Here there are 14 crystals of space group I4mm, and the goal is the one whose shear modulus comes to 28 GPa, within 2 GPa. Each candidate is calculated separately with SevenNet-0, using SevenNet. Here is the volume per atom for each candidate, taken from earlier calculations:

| candidate | volume per atom (Å³) |
|---|---|
| ZrTiMoN3 | 10.744 |
| NiCuRh | 12.434 |
| Ta2V2Si4As3P | 15.154 |
| La3ScIn4 | 29.162 |
| LiLa3In4 | 29.122 |
| BaCo2AsP | 19.074 |
| Sr2Mn2ZnSn3 | 26.934 |
| GdMn2AlAs | 16.752 |
| CoNiRuSi6 | 13.837 |
| Ta2V2Si4AsP3 | 14.577 |
| Y4BrCl3O4 | 20.302 |
| In2Ni3Pd | 15.698 |
| La4BiSb | 33.653 |
| MoSiGe | 14.436 |

So, going by earlier results for crystals of space group I4mm, a larger volume per atom mostly means a lower shear modulus, and that is how the candidate is chosen.

First up is Ta2V2Si4As3P, which gives 41 GPa. The value lies above the target. A crystal with a larger volume per atom should help, so Y4BrCl3O4 (20.302 Å³) is next, giving 22 GPa. Following a straight line through the last two results lands at a volume per atom near 18.676 Å³. BaCo2AsP, at 19.074 Å³, is the nearest remaining match, and it gives 28 GPa. So this is the crystal we were looking for.